**Target Drude plasma energy for ZrC (rock salt): search over pressure**

For ZrC (rock salt), we look for the pressure at which the Drude plasma energy equals 3.239 eV to within 0.008 eV. Each run uses PBEsol in Quantum ESPRESSO 7.5. The available runs cover 0, 5, 10, 15 and 20 GPa and no other settings.

We start at 0 GPa and obtain 3.212 eV. Run one was made at the edge of the available settings. Its value was too low, which leaves settings on one side only. Setting 10 GPa comes next and gives 3.288 eV. A linear estimate from the last two runs puts the target near 3.6 GPa. We run at 5 GPa, the closest available setting, and obtain 3.241 eV. That meets the target of 3.239 eV within the tolerance. The search ends after three runs.